Calculations with PET-MAD-S 1.6, run in UPET, are used to find the biaxial strain in the (111) plane that brings the mean nearest-neighbour distance of CdS (zinc blende) to 2.5510 Å, allowing 0.0007 Å either way. Any answer has to come from a short list, since runs are available at 0, +1, +2 and +3 % and nowhere in between.

A first calculation at 0 % comes out at 2.5444 Å.
At this point the value is too low. It is well established that stretching a crystal usually moves its atoms apart, so +2 % is the sensible next step. It gives 2.5551 Å.
A linear estimate from the last two runs points to roughly +1.2 %, so the next run is at +1 %, the nearest available, giving 2.5506 Å.
Close enough to the target of 2.5510 Å, that result ends the search.